The aim is to find, among 15 crystals that contain hafnium, a crystal with a band gap of 1.046 eV within 0.040 eV. Candidates are calculated one after another with r2SCAN in VASP 6.6.1. The structures used here come from an earlier relaxation with r2SCAN+D3(BJ). For every candidate, the mean atomic mass is known in advance and given below.

```
candidate   structure  mean atomic mass (u)
Hf4TiSe8S2       P3m1                    97
ZrHf4Se10        C2/m                   106
HfSn2S6          C2/m                    68
Hf2Se3S          P3m1                   104
ZrHf2Se2S4       C2/m                    82
Hf2CO2         I4/mmm                    80
HfW2MoSe8          P1                   106
HfTiTe2Se2       P3m1                   107
Hf2Se2C        I4/mmm                   105
Hf2TiSe6        P-3m1                    98
ZrHfSe3S         C2/m                    90
Zr2HfTiSe8       P2/m                    87
ZrHfTeSeS2         Cm                    90
HfS3           P2_1/m                    69
Hf2TeSe3        P-3m1                   120
```

Earlier results indicate that, for crystals that contain hafnium, the band gap is mostly smaller where the mean atomic mass is higher. The choice of candidates follows this pattern.

1. Calculating Hf2TeSe3 first gives a band gap of 0.000 eV.
2. Too low. A lower mean atomic mass should help, so Zr2HfTiSe8 (87 u) comes next and yields 0.298 eV.
3. This is too low, so a crystal with a lower mean atomic mass is tried next: HfSn2S6, whose mean atomic mass is 68 u. It gives 1.037 eV.

This crystal meets the target within the tolerance, which ends the search after three runs.